## Adjusting strain along [0001] under uniaxial stress to reach a target band gap in SiC (P3m1)

This search looks for the strain along [0001] under uniaxial stress that brings the band gap of SiC (P3m1) to 1.64 eV within 0.01 eV. All runs use PBEsol in VASP 6.6.1. For now, the runs are limited to the settings 0, +1.5, +3 and +4.5 %.

The search begins at 0 %, which gives 1.85 eV. Starting from an end setting gave a result that is too high. The search therefore proceeds in the one direction left open, to +3 %, where the result is 1.72 eV. Following a linear estimate from the last two results, the target lies near +4.8 %, so the next run is at +4.5 %. It gives 1.65 eV. This lies within the tolerance, so the search ends here.